A chosen density sought among crystals of space group Cm

Calculations with PBEsol in VASP 6.6.1, one candidate at a time, look for a density of 5.81 g/cm³ within 0.10 g/cm³ among 10 crystals of space group Cm. Already known mean atomic mass per candidate:

| candidate | mean atomic mass (u) |
|---|---|
| AlGa7Sb3As5 | 78.43 |
| ZnSiO3 | 28.29 |
| Mg5CdTe6 | 83.29 |
| Al3B3P2N4 | 19.28 |
| Al3Sb2As | 66.56 |
| GaB3P4 | 28.26 |
| Zn5CdTe6 | 100.41 |
| Ge2BiSb3Te8 | 124.31 |
| YGaInN3 | 52.58 |
| GaIn5As5N | 86.04 |

The search is guided by earlier results for crystals of space group Cm: where the mean atomic mass is higher, the density is mostly higher as well.

1. The first candidate, Al3B3P2N4, gives 3.00 g/cm³.
2. Below the target, so a higher mean atomic mass is tried next. Zn5CdTe6, at 100.41 u, gives 5.76 g/cm³.

Close enough to 5.81 g/cm³, so this is the crystal sought.